We look for the share of Mo replaced by W that brings the Debye temperature of Mo (bcc) to 380.7 K, within 4.0 K, using SG4 calculations in VASP 6.6.1. Runs are possible only at the following settings: 0, 25, 50, 75 and 100 %.

First run: 25 %, giving 434.9 K. The value is above the target, but one run cannot show the direction. At 50 % the result is 414.7 K.

By a straight line through the last two points, the target lies at about 92 %. 100 % is nearest and gives 379.7 K. This lies within the tolerance of the target, so no further run is needed. Total: three runs.